Step by step: choosing the pressure for a wanted minimum direct gap in SrZn2P2 (P-3m1)

For SrZn2P2 (P-3m1), we looked for the pressure at which the minimum direct gap was 1.142 eV, give or take 0.020 eV. We ran vdW-DF-C09 in SIESTA at one setting after another. We could only run calculations at 0, 3, 6 and 12 GPa, so we limited the search to these settings.

As a starting point we chose 0 GPa. The result was 0.928 eV. We had started at one end of the range, and the result there was already too low. Because no setting lay further out on that side, the search could only continue in the other direction. The next run used 3 GPa and returned 1.035 eV. The last two runs defined a straight line, which met the target at about 6.0 GPa. We chose 6 GPa as the nearest setting, and it gave 1.137 eV. That result fell within the tolerance of the target, and we ended the search after three runs.